Finding a crystal with a chosen band gap among crystals of three elements

Among 16 crystals of three elements, we want the one that reaches a band gap of 1.7 eV, within 0.2 eV. We compute the band gap with HSE06@PBE in GPAW 26.7.0, one crystal after another. We take the crystal structures as relaxed beforehand with PBEsol, and compute everything here on top of them. The table gives the mean atomic mass of each candidate, which we know from the start:

```
candidate,structure,mean atomic mass (u)
Zn2SeS,P6_3mc,60
ZnHg5Te6,P1,153
Zn3HgTe4,P-43m,113
B4PN3,P-43m,15
CsKSe,half-Heusler,84
Al4AsP3,P-4m2,34
GaBN2,P3m1,27
MgCd2S3,Imm2,58
Ga3SbAs2,C2,80
RbAlO2,Fd-3m,36
PtSnS,P2_13,115
Na2SeO3,P321,29
LiAgCl2,P4/mmm,46
SnSO4,Pnma,36
Al5GaN6,P31m,24
SrZnF4,P4/mmm,38
```

Earlier results for crystals of three elements show that those with a higher mean atomic mass mostly have a smaller band gap. We use that to pick which candidate to try. Our first calculation, for B4PN3, gives a band gap of 2.8 eV. Since we're above the target, we try SrZnF4, with its higher mean atomic mass of 38 u. It gives 6.3 eV. For SrZnF4, the value drifts away from the target, which tells us mean atomic mass is not the only thing that counts. We carry on with the search. Since we're above the target, we try PtSnS, with its higher mean atomic mass of 115 u. It gives 1.1 eV. We take a linear estimate through the last two results: a mean atomic mass of about 106 u. The best match left is Zn3HgTe4, at 113 u, which gives 1.6 eV. That is the one we want, so we stop the search after four runs.